### Determination of the biaxial strain in its plane at which ReMoS4 (single layer) attains a target film height

The biaxial strain in its plane at which the film height of ReMoS4 (single layer) reaches 3.31 Å, within 0.01 Å, was sought by calculations at the PBEsol level with CP2K 2026.2. The accessible settings are restricted to -1.6, -0.8, 0, +0.8 and +1.6 %, and no runs are possible at any other value.

Initially, -0.8 % was used, and 3.33 Å was obtained. With the value above the target and only one run available, a second point was required. At -1.6 %, 3.36 Å was obtained. Drawing a straight line through the last two points yields about -0.27 % for the target. The next run was therefore performed at 0 %, giving 3.31 Å. The target of 3.31 Å is thus met within the tolerance, and the search is ended after three runs.